Among 13 crystals that contain aluminium, I searched for one whose elastic constant C11 is 344 GPa to within 10 GPa. Each candidate was calculated separately with PBEsol in the unnamed plane-wave code. From earlier calculations I already have the formation energy for every candidate, as shown in the following table.

```
candidate	structure	formation energy (eV/atom)
TiAl2Mo3C2	P3m1	-0.402
Al3SiC2	P6_3/mmc	0.128
Nb3AlC2	P6_3/mmc	-0.638
ScAl2GaO6	R3	-2.888
LuAl2GaO6	R3	-2.851
TiAlPt2	P4/mmm	-0.978
AlCu	R-3m	-0.116
Al4GeSb2Se	I-42m	-0.194
TiV3Al2C2	P3m1	-0.627
Al2Ni3Cu3	P-4m2	-0.353
Ti3AlC2	P6_3/mmc	-0.847
Al2GeC	P6_3/mmc	-0.049
Al2O3	R-3	-3.027
```

I guide the choice by a trend seen in earlier results for crystals that contain aluminium: those with a higher formation energy mostly have a lower elastic constant C11.

1. I started with Nb3AlC2 and obtained 409 GPa.
2. To bring the value down, I picked Al3SiC2, with a higher formation energy (0.128 eV/atom), and got 215 GPa.
3. Linear estimate: formation energy of about −0.381 eV/atom. Nearest remaining candidate: TiAl2Mo3C2, −0.402 eV/atom. Result: 348 GPa.

With this result inside the tolerance, I have found the crystal, after three runs.